Reaching a chosen volume per atom in Nb4Zn3Al6Si3 (Pmm2) by adjusting share of Zn replaced by Ag

Calculations with PBEsol in VASP are used to determine the share of Zn replaced by Ag at which the volume per atom of Nb4Zn3Al6Si3 (Pmm2) comes to 15.49 Å³, within a tolerance of 0.04 Å³. A run is possible at each of 0, 33.3, 66.7 and 100 %, and these are the only settings we can use.

The first run, at 100 %, gives 15.76 Å³.

With the first setting at the end of the range giving a value that is too high, there is only one direction left in which to look. The search therefore continues with 66.7 %, which yields 15.48 Å³.

This meets the target of 15.49 Å³ within the tolerance, and so the search is finished.